The question was which share of Cu replaced by Ni brings the density of states near the Fermi level of Cu (fcc) to 1.504 states/eV per atom, give or take 0.060 states/eV per atom. I answered it with PW91 runs in FLEUR MaX-R8.1. The structures were relaxed first, with PBEsol. These calculations used them as they were. We can only run it at 0, 25, 75 and 100 %.

The first run, at 0 %, gave 0.326 states/eV per atom. The first run used a setting at one end of the range, and its value was too low. So only settings on one side are left. Next I tried 75 %. It gives 1.287 states/eV per atom. A straight line through the two latest results hits the target near 92 %. The nearest setting is 100 %, and there the result was 1.508 states/eV per atom. This lies within the tolerance of the target. The search took three runs.